The question is which biaxial strain in the (100) plane gives SnO (Pmn2_1) a band gap of 1.253 eV, allowing 0.005 eV. It is settled by LDA (VWN) calculations in FLEUR. All structures were first relaxed with r2SCAN+D3(BJ). The data cover the settings -1.5, -1, -0.5 and 0 % and no others.

A first calculation at -0.5 % returns 1.315 eV. This is too high. A single run does not show which way to go, so a second run is made at 0 %. It gives 1.347 eV. Drawing a straight line through the two latest results puts the target near -1.47 %. At -1.5 %, the nearest setting, the result is 1.252 eV. Here the result is close enough to 1.253 eV to fall within the tolerance, which ends the search.